At which biaxial strain in the (0001) plane does Si2Ge (P-3m1) reach a minimum optical phonon frequency of 107.6 cm⁻¹, within 0.4 cm⁻¹? This is determined by calculations with Tersoff in LAMMPS. Runs exist for 0, +1.2, +2.4 and +3.6 % only. Other settings are not covered.

The search starts at 0 %, which gives 112.9 cm⁻¹. After the first run, at a boundary setting, the value exceeded the target. The search continues on the one remaining side with +2.4 %, which yields 107.6 cm⁻¹. That lies within the tolerance, so no further runs are made.